Which of the crystals that contain silicon has the wanted effective hole mass

Among 9 crystals that contain silicon, we look for one with an effective hole mass of 0.6 mₑ, within 0.1 mₑ. Each candidate is calculated in turn with vdW-DF-cx in SIESTA. The geometries come from an earlier relaxation with PBE.

Known from earlier work, the band gap of each candidate is shown below.

| candidate | band gap (eV) |
|---|---|
| Si4Ge5Sn (Imm2) | 0.35 |
| CaGa2Si2O8 (P-3c1) | 3.79 |
| Si2GeN4 (Pm) | 3.39 |
| ZnSiN2 (R3m) | 0.68 |
| Mg2TiSiO6 (Cm) | 2.03 |
| SiGe2SnO8 (Cmm2) | 1.17 |
| ZrSi3O8 (P2/m) | 1.16 |
| SiSn3C4 (Amm2) | 0.86 |
| Zr3Si3N8 (R-3m) | 0.99 |

Within crystals that contain silicon, earlier results link a larger band gap to a larger effective hole mass in most cases. This points the search to the next candidate.

1. We begin with Si4Ge5Sn. Its effective hole mass comes out as 0.1 mₑ.
2. Since the value falls short of the target, SiSn3C4 follows, with a larger band gap of 0.86 eV. It yields 0.3 mₑ.
3. Based on a straight line through the last two values, the target lies at a band gap of approximately 1.62 eV. The closest candidate not yet calculated is Mg2TiSiO6, at 2.03 eV, and its result is 3.5 mₑ.
4. A straight line through the last two results puts the target at a band gap of about 0.97 eV. Of the remaining candidates, Zr3Si3N8 comes nearest, with 0.99 eV, and it gives 0.6 mₑ.

The search stops here, since this crystal meets the requirement. It took four runs.